Finding the biaxial strain in the (001) plane that gives ScInN2 (P4/mmm) a target mean nearest-neighbour distance

The goal is the biaxial strain in the (001) plane that brings the mean nearest-neighbour distance of ScInN2 (P4/mmm) to 2.2683 Å, within 0.0030 Å. We calculate with r2SCAN in VASP. Runs exist only at the following settings: -3, -2, -1 and 0 %.

A first run at -2 % returns 2.2441 Å. So far the result is too low. Because stretching a crystal usually moves its atoms apart, the next run uses 0 % and obtains 2.2899 Å. Drawing a straight line through the last two results, we expect the target at about -0.9 %. The run at -1 %, the nearest option, yields 2.2670 Å. The result is close enough to the target, and no further run is needed.